Tuning the uniaxial stress of SiO2 (Fd-3m) by strain along [001] under uniaxial stress

I want to know at what strain along [001] under uniaxial stress the uniaxial stress of SiO2 (Fd-3m) comes to 0.926 GPa, within 0.200 GPa, and I determine this from PET-OMAD-S calculations run in UPET 0.3.1. I can run the calculation at -2.4, -1.2, +1.2 and +2.4 % and at no other setting.

The first run, at +2.4 %, gives 1.961 GPa.

The value so far is too high. Since more stretching needs more tensile stress, I moved to +1.2 %, which gave 0.950 GPa. This is close enough to the target of 0.926 GPa, and the search ends after two runs.